The task is to find the biaxial strain in its plane that gives WMoO6 (single layer) a mean nearest-neighbour distance of 1.7898 Å. The result may differ from the target by 0.0009 Å. Each run uses PET-MAD-S 1.6 in UPET. Runs can be carried out at -1.5, -0.75, 0, +0.75 and +1.5 % and at no other settings.

At -1.5 %, the first run gives 1.7836 Å. The last value was too low. It is known that stretching a crystal usually moves its atoms apart. We therefore try -0.75 %. With this setting the result is 1.7879 Å. The direction was right, but the step was too short. We go further, to 0 %. This gives 1.7925 Å. No available setting meets the target. The results for -0.75 % and 0 % lie on either side of 1.7898 Å. Both miss the tolerance. The closest is -0.75 %, which gives 1.7879 Å. Straight-line interpolation puts the target at about -0.44 %.